I sought, among 10 crystals of space group P2_1, a crystal with a formation energy of -0.4399 eV/atom within 0.1000 eV/atom. The formation energy was computed with PBE in SIESTA 5.4.2, one candidate at a time.

The table below gives the mean atomic mass of every candidate, which was known before the search began.

| candidate | mean atomic mass (u) |
|---|---|
| AlGaInN3 | 42.26 |
| CaLiSiHO4 | 17.51 |
| HfSi2SnO8 | 40.11 |
| YTaO4 | 55.64 |
| NiRuSiGe | 65.12 |
| CoPtSiGe | 88.68 |
| InNi2Sb | 88.49 |
| SiGe4Sn | 72.89 |
| AlInAsN3 | 43.12 |
| ScTaO4 | 48.32 |

To choose among the candidates, I rely on a trend seen in earlier results for crystals of space group P2_1: where the mean atomic mass is higher, the formation energy is mostly higher as well.

1. For YTaO4, the first candidate, I obtain -3.2362 eV/atom.
2. Since the value falls short of the target, the next candidate should have a higher mean atomic mass. I chose CoPtSiGe (88.68 u) and obtained -0.2441 eV/atom.
3. The straight line through the previous two points meets the target at a mean atomic mass near 86.52 u. I chose InNi2Sb, at 88.49 u, as the nearest remaining candidate and found 0.1416 eV/atom.
4. The result for InNi2Sb moved away from the target, contrary to the rule of thumb, so the mean atomic mass is evidently not all that matters. I continue the search nonetheless. As the value is too high, I went on to SiGe4Sn, whose mean atomic mass of 72.89 u is lower. The calculation gives 0.0448 eV/atom.
5. Too high. The next choice is therefore NiRuSiGe, with a lower mean atomic mass of 65.12 u. Its result is -0.3980 eV/atom.

This is the crystal I was looking for, so the search ends here, after five runs.